Which of the 12 single layers that contain sulfur reaches an electron affinity of 5.4 eV, within 0.1 eV? The candidates are calculated in turn with PBEsol, using GPAW with local orbitals. The table below lists the band gap of every candidate, taken from earlier calculations.

| candidate | band gap (eV) |
|---|---|
| Sn3Se2S4 | 1.0 |
| CdS | 0.8 |
| GeS | 1.3 |
| Sn2SeS | 1.0 |
| SnS | 1.3 |
| W2MoS6 | 1.9 |
| WS2 | 2.0 |
| HfSn3Se2S6 | 0.4 |
| Zr2Hf2Se3S5 | 0.5 |
| HfSn3S8 | 0.8 |
| PbS | 1.6 |
| ZrHfS4 | 0.9 |

The choice is guided by earlier results for single layers that contain sulfur, which show that those with a larger band gap mostly have a smaller electron affinity.

The calculation for Sn3Se2S4, the first candidate, yields 5.1 eV.

The value is below the target, which points to a smaller band gap. Accordingly, CdS (band gap 0.8 eV) is calculated and gives 4.6 eV.

Against expectation, the result for CdS is further from the target than before. Other factors besides the band gap must play a role. We continue. Since the value lies below the target, HfSn3Se2S6 follows, with its smaller band gap of 0.4 eV. It yields 5.9 eV.

A linear estimate from the last two results suggests a band gap of about 0.6 eV. The closest remaining candidate is Zr2Hf2Se3S5, at 0.5 eV, which yields 5.4 eV.

This agrees with the target of 5.4 eV within the tolerance, which identifies the crystal sought after four runs.